I wanted to know at which biaxial strain in the (10-10) plane the Fermi velocity of PtTeSe (P3m1) reaches 5.468 ×10⁵ m/s, within 0.010 ×10⁵ m/s. I answered this with calculations using rev-vdW-DF2 in Quantum ESPRESSO 7.5. Only the settings -3.6, -2.4, -1.2 and 0 % are open to calculation here.

A first calculation at -2.4 % gives 5.402 ×10⁵ m/s.

This is below the target. To learn which way to go, I made a second run at 0 % and obtained 5.185 ×10⁵ m/s.

A straight line through the two latest runs points to about -3.1 %. The nearest available setting is -3.6 %, where I obtained 5.464 ×10⁵ m/s.

That result lies close enough to the target of 5.468 ×10⁵ m/s, and the search stops after three runs.